Selecting among crystals that contain hydrogen by their effective electron mass

This page records a search among 10 crystals that contain hydrogen for an effective electron mass of 1.1 mₑ (tolerance 0.1 mₑ). Each candidate was calculated individually with LDA as implemented in VASP 6.6.1. Before these calculations, all structures were relaxed with HSE06+D3. Earlier calculations provide the band gap for every candidate, as given in the following table.

```
candidate  structure  band gap (eV)
TeH4CN2         Pnma           2.60
TeH5C5N3         P-1           1.12
H11C16N3         P-1           1.83
H15C14SO         P-1           0.77
CdH6C2        P2_1/c           3.63
PH2SeC8F3        P-1           1.45
H5C5N3O          P-1           2.03
H4C8N            P-1           1.49
H4CSN2          Pnma           3.23
PH2C8OF3         P-1           1.52
```

Within crystals that contain hydrogen, the band gap and the effective electron mass have mostly moved in opposite directions in earlier results, those with a larger band gap having a smaller effective electron mass. The next candidate is chosen accordingly.

For H5C5N3O, the first candidate, the calculated effective electron mass is 2.2 mₑ. To lower the result, a candidate with a larger band gap is needed. TeH4CN2, at 2.60 eV, gives 1.2 mₑ. The result falls within the tolerance, so this crystal is the one that was looked for, and the search ends after two runs.